This search goes through 14 crystals that contain calcium one at a time, calculating the elastic constant C33 with MACE-MPA-0 in MACE, until one reaches 231.2 GPa within 10.0 GPa.

For each candidate, the formation energy from previous calculations is listed below.

```
candidate   structure  formation energy (eV/atom)
SrCaO2           R-3m                      -2.947
Ca2ZrHfO6      P4/mmm                      -3.313
CaCu2PbSe4     P4/mmm                      -0.560
CaLaAlO4         I4mm                      -3.346
CaGeBP         P4/nmm                      -0.320
CaAg4Bi2         R-3m                      -0.182
Ca4ZnO5        I4/mmm                      -2.732
CaNbAsO6         P312                      -2.376
CaTiAl2O6      P4/mmm                      -2.739
CaMgZnO3         P3m1                      -2.326
Ca2LaRuO6         R-3                      -2.523
CaTiSeO2       P4/mmm                      -2.366
CaMgNb2P4      P4/mmm                      -0.584
Ca2LaIrO6         R-3                      -2.445
```

As a guide: in earlier results for crystals that contain calcium, a higher formation energy usually came with a lower elastic constant C33.

A first run on CaTiSeO2 returns an elastic constant C33 of 128.6 GPa. Too low. Moving to a lower formation energy, we try CaLaAlO4 (-3.346 eV/atom), which gives 236.6 GPa. That matches the target of 231.2 GPa. Search closed after two runs.